### Tuning the mean nearest-neighbour distance of SrCeO3 (P3m1) by biaxial strain in the (0001) plane

The aim is to find the biaxial strain in the (0001) plane at which the mean nearest-neighbour distance of SrCeO3 (P3m1) reaches 2.2978 Å, within 0.0006 Å. This is determined with r2SCAN calculations in VASP. Runs are available at 0, +0.8, +1.6 and +2.4 % and at no intermediate or further settings.

The first calculation is done at 0 % and gives 2.2942 Å. It is known that stretching a crystal usually moves its atoms apart. With the current value too low, this points to +1.6 % as the next setting. The run gave 2.3021 Å.

Drawing a straight line through the last two points puts the target near +0.73 %. The run at +0.8 %, the nearest available setting, gives 2.2981 Å. Since this is close enough to 2.2978 Å, the search is complete.

The table below records each of the runs described above in the sequence in which they were carried out.

| strain (%) | mean nearest-neighbour distance (Å) |
|---|---|
| 0 | 2.2942 |
| 1.6 | 2.3021 |
| 0.8 | 2.2981 |